The following runs, performed with PBE+D3(BJ) in GPAW, seek the share of Ga replaced by Ge that brings the maximum gap near the Fermi level of GaP (zinc blende) to 1.69 eV, with a tolerance of 0.06 eV. Calculations are available only at the following settings: 0, 6.25, 12.5 and 25 %.

The initial setting is 12.5 %, and the corresponding result is 0.51 eV.

The result lies below the target. To establish the direction of the trend, a second run is performed at 6.25 %, with the result 1.13 eV.

From the last two runs, a linear estimate puts the target at about 0.6 %. Of the settings available, 0 % lies closest, and there the result is 1.65 eV.

This is close enough to the target of 1.69 eV to satisfy the tolerance. The search therefore ends, having required three runs.